### On the choice of share of Sr replaced by Ca for a specified density in SrSe (rock salt)

For SrSe (rock salt), the share of Sr replaced by Ca is sought at which the density equals 3.788 g/cm³ within a tolerance of 0.040 g/cm³. The calculations use r2SCAN in VASP. At settings other than 0, 25, 75 and 100 %, no runs could be done.

A first run is made at 0 %. It gives 4.473 g/cm³.

Since the search began at an end of the range and the result there is too high, only one side of the range is left to examine. The calculation at 25 % gives 4.305 g/cm³.

The change was in the right direction but insufficient, so the setting is moved further to 100 %. This gives 3.764 g/cm³.

The value 3.764 g/cm³, obtained at 100 %, meets the target after three runs.

Interpolating between the calculated points, exactly 3.788 g/cm³ would be reached at about 96.7 %.